**Adjusting biaxial strain in the (001) plane to reach a target band gap for NaBr (rock salt)**

This section describes a search for the biaxial strain in the (001) plane at which the calculated band gap of NaBr (rock salt) equals 4.17 eV within 0.01 eV. All runs used PBEsol as implemented in VASP 6.6.1. Runs are available at -3.6, -2.4, -1.2 and 0 % and at no other settings.

The first run, at 0 %, gives 4.08 eV.
Since the first run was made at an extreme setting and the value obtained was too low, the remaining settings all lie on one side. Of these, -2.4 % is the next, and it gives 4.18 eV.
This meets the target within the tolerance, and the search is therefore complete.
Interpolation between the calculated points suggests that exactly 4.17 eV corresponds to approximately -2.16 %.